Among 15 crystals that contain hafnium, we looked for a crystal with a Young's modulus of 180.7 GPa, within 10.0 GPa. Each candidate was calculated separately with MACE-MPA-0 in MACE 0.3.16.

We started from the volume per atom of the candidates, which earlier calculations had already provided, as given below.

```
candidate          structure  volume per atom (Å³)
HfTiS4                  Cmmm                21.095
HfN              zinc blende                14.284
ZrHfTiN3                C2/c                11.268
HfSn3Se4S4              R-3m                26.016
Hf4Cr2BN               P-3m1                15.841
HfCoNiSi2           P4_2/mmc                13.567
Sc3HfN4                Pm-3m                11.414
HfMoP2                 P-3m1                15.658
SrHfSe3     cubic perovskite                28.040
HfRuPb2O6               C2/m                13.483
Zr2Hf4C3N3                Cm                12.221
HfSiC2                  P3m1                13.205
ZrHfTiN3                C2/m                11.248
Hf2TiSnO8                 P2                13.584
Zr2HfMoS8               C2/m                22.288
```

We used a trend seen in earlier results for crystals that contain hafnium: a larger volume per atom mostly went with a lower Young's modulus.

We started with ZrHfTiN3 (C2/m), which gave 337.0 GPa. That was too high, so a crystal with a larger volume per atom came next: Hf4Cr2BN, whose volume per atom was 15.841 Å³. It gave 109.6 GPa. Drawing a straight line through the last two results gave a volume per atom of about 14.405 Å³ for the target. We chose HfN, whose volume per atom of 14.284 Å³ was nearest among those left, and obtained 186.4 GPa. This was the crystal in question, found after three runs.